Which of 10 iodine-doped crystals has a substitution energy of 1.04 eV, within 0.05 eV? To answer this, the substitution energy is calculated for one candidate at a time with PBEsol in VASP. Values of the distance to the site's neighbours, taken from earlier calculations, are shown for every candidate in the table.

```
candidate     crystal structure                            defect  mean distance to neighbours (Å)
PbBrF                    P4/nmm         I-doped, cell of 24 atoms                            3.484
Ca6As2Br3Cl3              P-4m2         I-doped, cell of 28 atoms                            3.047
BiSbTe3                       –  I-doped, sheet, cell of 20 atoms                            3.206
In4SeS3                      Pm         I-doped, cell of 32 atoms                            3.027
ZnGeCS               I2_12_12_1         I-doped, cell of 32 atoms                            2.700
PdSeS                    P2_1/c         I-doped, cell of 24 atoms                            2.764
ZnCdSeS                    P3m1         I-doped, cell of 36 atoms                            2.899
CaBr2                      Pnnm         I-doped, cell of 24 atoms                            3.061
TiSn2Se6                      –  I-doped, sheet, cell of 27 atoms                            3.115
MgCo2S4                  spinel         I-doped, cell of 28 atoms                            2.724
```

Guided by earlier results for iodine-doped crystals, in which a larger distance to the site's neighbours mostly came with a lower substitution energy, the search picks its candidates accordingly. For the first candidate, I-doped PbBrF, the substitution energy comes out as 0.54 eV. The value is below the target. Moving to a smaller distance to the site's neighbours, the search turns to I-doped BiSbTe3 (3.206 Å), which gives 0.01 eV. The result for I-doped BiSbTe3 moved away from the target, against the rule of thumb, so the distance to the site's neighbours is not all that determines the outcome. The search continues. Since the result falls short of the target, the next candidate is I-doped ZnCdSeS, with a smaller distance to the site's neighbours of 2.899 Å. Its result is 1.11 eV. This is too high, so a crystal with a larger distance to the site's neighbours comes next: I-doped Ca6As2Br3Cl3, whose distance to the site's neighbours is 3.047 Å. It gives 1.04 eV. With this value inside the tolerance, the search is complete after four runs.